Matching a prescribed bulk modulus within a set of crystals that contain zinc

This section seeks, among 11 crystals that contain zinc, one whose bulk modulus is 65 GPa within 2 GPa. Each candidate is calculated in turn with r2SCAN+D3(BJ) in GPAW 26.7.0.

For each candidate, the volume per atom is already known from earlier calculations and is given in the following table.

| candidate | volume per atom (Å³) |
|---|---|
| Zn4TeSe3 (Amm2) | 23.5 |
| ZnCd2Te2S (P3m1) | 29.0 |
| ZnCl2 (P4_2/nmc) | 23.5 |
| ZnHgSe2 (P6_3mc) | 25.5 |
| LiZnP (half-Heusler) | 15.1 |
| Zn2AgAu (Heusler) | 15.3 |
| Zn4TeS3 (Amm2) | 21.2 |
| Zn4TeS3 (P3m1) | 21.2 |
| Zn4TeSe2S (Pm) | 22.7 |
| Zn3HgSe2S2 (P3m1) | 22.3 |
| ZnSe (P4/nmm) | 21.9 |

The choice of the next candidate draws on earlier results for crystals that contain zinc: there, a larger volume per atom mostly accompanies a lower bulk modulus.

Starting with Zn4TeS3 (Amm2), the calculation gives 72 GPa.

The result is too high, so the next candidate should have a larger volume per atom: Zn3HgSe2S2, at 22.3 Å³, which gives 68 GPa.

Since the value is too high, a crystal with a larger volume per atom is chosen next. This is Zn4TeSe3, with 23.5 Å³, and it gives 64 GPa.

This crystal is therefore the one that was sought.